Finding a crystal with a chosen ionisation energy among films with (11-20) faces

Search over 16 films with (11-20) faces for an ionisation energy of 6.21 eV, within 0.10 eV. One r2SCAN calculation per candidate, run in VASP 6.6.1. All geometries come from a prior relaxation with LDA.

Known band gaps of the candidates, from earlier calculations:

\begin{tabular}{lrrr}
\hline
candidate & crystal structure & film & band gap (eV) \\
\hline
TiClF(11-20) & P6\_3/mmc & 8.1 Å & 0.451 \\
YScAlN3(11-20) & P3m1 & 9.5 Å & 1.294 \\
MgZnSe2(11-20) & R3m & 4.0 Å & 3.320 \\
LiNbO3(11-20) & R3c & 10.1 Å & 3.525 \\
Ga2In2As3P(11-20) & R3m & 6.1 Å & 0.513 \\
B3SbAsP(11-20) & P3m1 & 6.8 Å & 0.522 \\
Pb3TeSeS(11-20) & P3m1 & 8.6 Å & 1.294 \\
Mg2SeS(11-20) & R3m & 6.1 Å & 3.445 \\
MgZn3CdS5(11-20) & R3m & 5.8 Å & 3.109 \\
Y2Ga5In3N10(11-20) & – & 8 Å, Y at the surface & 1.618 \\
InSb(11-20) & wurtzite & 11.4 Å & 1.159 \\
In3AsP2(11-20) & P3m1 & 8.3 Å & 1.520 \\
AlInAsP(11-20) & R3m & 10.1 Å & 1.133 \\
SrAgAs(11-20) & P6\_3/mmc & 4.4 Å & 0.878 \\
Ba2PCl(11-20) & R-3m & 11.4 Å & 1.014 \\
GaInN2(11-20) & – & 8 Å, In at the surface & 1.123 \\
\hline
\end{tabular}

Earlier results for films with (11-20) faces show that those with a larger band gap mostly have a higher ionisation energy. This guides the choice of the next candidate. The search starts at Ba2PCl(11-20), which gives an ionisation energy of 3.01 eV. Too low, so a crystal with a larger band gap is next: LiNbO3(11-20) (band gap 3.525 eV). It gives 7.26 eV. From the last two results on a straight line, the target lies at about 2.905 eV in band gap. The run on MgZn3CdS5(11-20) (3.109 eV) gives 6.28 eV. This crystal is the one that was looked for, and the search ends.